This search determines the pressure that brings the density of AlFeBi2O6 (P4/mmm) to 9.18 g/cm³, within 0.02 g/cm³. Calculations use PET-OMat-S and are performed in UPET 0.3.1. Runs are available only at the following settings: 0, 3, 6 and 12 GPa.

First run: setting 0 GPa, result 8.93 g/cm³. The current result is too low. It is known that pressure raises the density. Accordingly, 3 GPa is chosen next. Result: 9.07 g/cm³. From a linear estimate the target lies at about 5.4 GPa. At 6 GPa, the nearest available setting, the value is 9.19 g/cm³. This meets the target: at 6 GPa the value is 9.19 g/cm³. The search used three runs.

The table records each run in the sequence in which it was performed.

| pressure (GPa) | density (g/cm³) |
|---|---|
| 0 | 8.93 |
| 3 | 9.07 |
| 6 | 9.19 |